Here we search for the share of Ge replaced by As that brings the density of states near the Fermi level of Si3Ge2C (Cm) to 0.099 states/eV per atom, to within 0.005 states/eV per atom. Each trial is a calculation with r2SCAN+SOC in the unnamed code. The structures used here were not relaxed with the same method but had been relaxed beforehand with r2SCAN. Only 0, 8.33, 12.5 and 25 % are available as settings for the runs, and any answer must be chosen from among them.

A first run at 25 % gives us 0.171 states/eV per atom. Since the first run sat at the edge of the available settings and its value was too high, all remaining candidates lie on one side. Of these, 12.5 % comes next, and it gives 0.116 states/eV per atom. If we draw a straight line through the two most recent results, it meets the target near 8.6 %. We therefore run at 8.33 %, the closest available setting, and get 0.101 states/eV per atom. That result is close enough to the target, 0.099 states/eV per atom, and the search ends after three runs.